The question was which of 10 tungsten-doped crystals would give a substitution energy of 1.916 eV, with a tolerance of 0.070 eV. Candidates were calculated one after the other with SevenNet-0 in SevenNet. Earlier calculations had given the change in volume per atom for every candidate. The values were as follows.

```
candidate    crystal structure                     defect  change in volume (%)
Mo3Se4                     R-3  W-doped, cell of 28 atoms                −0.092
Ti3Al2Mo3C4               P3m1  W-doped, cell of 48 atoms                −0.074
TiTa2MoC2                 P3m1  W-doped, cell of 24 atoms                −0.577
InCuSe2                  I-42d  W-doped, cell of 40 atoms                −1.102
Zr2Hf2N3                   R3m  W-doped, cell of 28 atoms                −0.585
TaMoN2                   P-3m1  W-doped, cell of 36 atoms                −0.019
Co3Mo                 P6_3/mmc  W-doped, cell of 24 atoms                −0.001
TaNb3C4                  Pm-3m  W-doped, cell of 32 atoms                −0.394
Nb2Cr2CN                  P4mm  W-doped, cell of 24 atoms                −0.105
V3Co                     Pm-3n  W-doped, cell of 32 atoms                 1.048
```

The choice of the next candidate followed earlier results for tungsten-doped crystals, in which a larger change in volume per atom was mostly accompanied by a lower substitution energy.

The first candidate was W-doped TaMoN2, whose substitution energy came out at 0.312 eV.

With the result too low, we chose W-doped TiTa2MoC2, whose change in volume per atom of −0.577 % was smaller. Its calculation gave 0.560 eV.

The value fell short of the target, so the search turned to a crystal with a smaller change in volume per atom, W-doped InCuSe2 at −1.102 %. The result was 1.938 eV.

This was the crystal we had been looking for, and the search ended there.